Nb3Al5 (Pmmm), mean nearest-neighbour distance. Want 2.7575 Å, within 0.0010 Å. Will scan biaxial strain in the (001) plane. PET-OMat-S calculations in UPET. We can compute at -1.5, -0.75, 0, +0.75 and +1.5 % and at no other settings.

Initial setting 0 %. Got 2.7505 Å. Value too low at this point. Stretching a crystal usually moves its atoms apart, so we try +0.75 % next. The run gives 2.7571 Å. This is within the tolerance of the target. The search ends.